The question here is which of 8 crystals of space group R32 reaches a volume per atom of 14.050 Å³, give or take 0.200 Å³. We calculated the volume per atom one candidate at a time, using r2SCAN+D3(BJ) in the unnamed plane-wave code. For every candidate the mean atomic mass is already known, and we list it here.

```
candidate,mean atomic mass (u)
InB2N3,29.7
TaAl5,52.6
YInO3,50.3
ScGa3O6,35.0
TiAl5,30.5
AlB2N3,15.1
YTlO3,68.3
GaB2N3,22.2
```

For crystals of space group R32, a higher mean atomic mass usually goes along with a larger volume per atom, based on earlier results. This helped us choose the next candidate.

For TiAl5, our first candidate, we get a volume per atom of 15.662 Å³. Since this is too high, the next candidate should have a lower mean atomic mass. We chose AlB2N3 (15.1 u) and got 10.555 Å³. Drawing a straight line through the two latest results, we expect the target near a mean atomic mass of 25.6 u. The closest remaining candidate is GaB2N3 at 22.2 u, which gives 10.766 Å³. This is too low, so next we tried a crystal with a higher mean atomic mass: InB2N3, whose mean atomic mass is 29.7 u. It gives 13.998 Å³. Since this is within the tolerance of the target, we can stop here.